**Finding the share of Sc replaced by Y that gives Sc2InN3 (P4/mmm) a target lattice parameter a**

At which share of Sc replaced by Y does the lattice parameter a of Sc2InN3 (P4/mmm) reach 3.336 Å, within 0.010 Å? I answer this with PBEsol calculations in the unnamed plane-wave code. The available settings are 0, 12.5, 62.5, 87.5 and 100 %, and I have no runs between them.

The first run, at 87.5 %, gives 3.374 Å.

As the value is too high and one run leaves the direction open, my second run is at 100 %, with 3.399 Å.

A linear estimate gives about 68 %. The nearest setting to that is 62.5 %, where the result is 3.330 Å.

It meets the target of 3.336 Å within the tolerance, so I made no further runs.